## Matching a prescribed mean nearest-neighbour distance within crystals that contain copper

Among 10 crystals that contain copper, one with a mean nearest-neighbour distance of 2.43 Å within 0.02 Å is sought. Candidates are calculated one after another using rev-vdW-DF2 in Quantum ESPRESSO 7.5.

The table below lists the candidates together with their known mean atomic mass.

| candidate | structure | mean atomic mass (u) |
|---|---|---|
| HfCu2SnO4 | Cm | 61.0 |
| Cu2SnPbSe5 | P3m1 | 94.2 |
| CuSnS2 | P4mm | 61.6 |
| Al5Cu2Ag5 | P3m1 | 66.8 |
| Al2CuGeS5 | P3m1 | 38.9 |
| Cu2SnPbS5 | P3m1 | 68.1 |
| CrCu2Se4 | P-42m | 70.7 |
| Cu3GeO4 | Cm | 40.9 |
| TiCuPbO4 | I4mm | 54.7 |
| CuSnO2 | P4/nmm | 53.6 |

In earlier work on crystals that contain copper, crystals with a higher mean atomic mass were mostly found to have a larger mean nearest-neighbour distance. The search uses this tendency to select candidates. The first candidate is Cu2SnPbS5, with a mean nearest-neighbour distance of 2.53 Å. A result above the target calls for a crystal with a lower mean atomic mass. The next candidate, HfCu2SnO4 (61.0 u), gives 2.10 Å. Following a straight line through the two most recent results leads to a mean atomic mass near 66.4 u. The next candidate is therefore Al5Cu2Ag5, at 66.8 u, giving 2.73 Å. A straight line through the last two results places the target at a mean atomic mass of about 64.0 u. Of the remaining candidates, CuSnS2 comes closest (61.6 u) and gives 2.45 Å. The result matches the target of 2.43 Å within the tolerance, so this is the crystal that was looked for.